The question was which of 9 crystals of two elements had an effective electron mass of 0.489 mₑ, within 0.010 mₑ. The effective electron mass was calculated for one candidate at a time with PBE+D3 in CP2K. Structural relaxation had been done beforehand with PBEsol.

The following table lists the minimum direct gap of every candidate, as obtained in earlier calculations.

\begin{tabular}{lrr}
\hline
candidate & structure & minimum direct gap (eV) \\
\hline
GaN & wurtzite & 1.92 \\
InP & zinc blende & 0.65 \\
BP & wurtzite & 2.78 \\
Ga2O3 & R-3c & 2.94 \\
AlN & wurtzite & 4.13 \\
Ga2S3 & R-3c & 0.78 \\
GeC & R-3m & 1.86 \\
SnO2 & rutile & 0.91 \\
LuF3 & P-3c1 & 8.19 \\
\hline
\end{tabular}

The search was guided by a trend seen earlier for crystals of two elements: where the minimum direct gap was larger, the effective electron mass was mostly larger as well.

The search began with GeC, which gave 0.304 mₑ. To raise the value, AlN was calculated next, its minimum direct gap being 4.13 eV and thus larger. The result was 0.303 mₑ. AlN went against the expected trend, moving away from the target, which showed that more than the minimum direct gap mattered. A candidate with a larger minimum direct gap was needed because the result was too low. LuF3, with 8.19 eV, gave 0.494 mₑ. The crystal therefore met the requirement, and the search stopped here.